**Which share of Ga replaced by In gives Al4Ga3As6P (Cm) the lattice parameter b I want**

The question here is which share of Ga replaced by In gives Al4Ga3As6P (Cm) a lattice parameter b of 4.06 Å, within 0.01 Å. I calculated it with MACE-MPA-0 in MACE 0.3.16. The only settings available for runs are 0, 33.3, 66.7 and 100 %.

Starting at 66.7 %, I get 4.11 Å.

Too high so far. With only one point the direction is unclear, so the second run is at 33.3 %, giving 4.06 Å. That is close enough to 4.06 Å, so I ended the search here.